Aim of these runs: find the pressure at which the minimum direct gap of AsI3 (R-3) comes to 1.721 eV within 0.010 eV. Method: rev-vdW-DF2, program: VASP 6.6.1. Runs are possible at 0, 1, 2 and 4 GPa only, so I have to work with those points.

Starting point: 0 GPa, giving 1.958 eV. Result of the first run too high, and that run used the extreme setting at its end of the range. So I can only move one way. 2 GPa gives 1.815 eV. The linear estimate from the last two runs is about 3.3 GPa. Nearest setting available: 4 GPa. Result: 1.727 eV. This is close enough to 1.721 eV, and the search ends.